At which pressure does the density of ZrTi3Si2Ge2 (Pm) reach 5.751 g/cm³, within 0.030 g/cm³? This is determined by calculations with CHGNet 0.3.0 in the chgnet package. No settings other than 0, 4, 8, 12 and 16 GPa were considered in the calculations.

A first run is made at 0 GPa. It gives 5.571 g/cm³. The next run used 8 GPa, which gave 5.895 g/cm³. This setting was chosen on the side indicated by physics, since pressure raises the density and the preceding value was too low. A straight line through the last two runs reaches the target at about 4.4 GPa. The nearest available setting is 4 GPa, which gives 5.752 g/cm³. The target 5.751 g/cm³ is thereby reached within the tolerance, and no further runs were made.